Among 9 crystals of three elements, a crystal with a Young's modulus of 68.5 GPa within 9.0 GPa is sought. The candidates are calculated one after another with WC in SIESTA 5.4.2. For each candidate, the volume per atom obtained in earlier calculations is given in the table below.

| candidate | structure | volume per atom (Å³) |
|---|---|---|
| LiBeAs | P4/nmm | 14.2 |
| MgCdO2 | P-4m2 | 14.1 |
| ZnCd3O4 | P-43m | 15.0 |
| GaCuTe2 | I-42d | 27.6 |
| NbWSi | P-62m | 15.3 |
| Mg3ZnO4 | R-3m | 9.6 |
| MgZn2Se3 | I-4m2 | 24.2 |
| Cs2IBr | Heusler | 41.7 |
| BaPbF6 | R-3m | 15.8 |

The choice of candidates was guided by earlier results for crystals of three elements, according to which those with a larger volume per atom mostly show a lower Young's modulus. The first crystal examined is ZnCd3O4, and its Young's modulus is 50.5 GPa. To raise the result, a crystal with a smaller volume per atom is selected: MgCdO2 (14.1 Å³). Its calculation yields 72.6 GPa. The target of 68.5 GPa is reached within the tolerance, and the search was completed after two runs with this crystal.